At which pressure does the volume per atom of YSe (rock salt) reach 23.856 Å³, within 0.060 Å³? Calculations with r2SCAN in GPAW answer this. The available runs use 0, 1.5, 3 and 4.5 GPa, and nothing lies in between.

The search begins at 3 GPa, which gives 23.048 Å³.

So far the value is too low. We know that pressure lowers the volume per atom. This points to 1.5 GPa as the next setting, and it yields 23.418 Å³.

The last two runs, joined by a straight line, point to about -0.3 GPa. At 0 GPa, the nearest available setting, we find 23.822 Å³.

That is close enough to the target of 23.856 Å³, and the search ends here.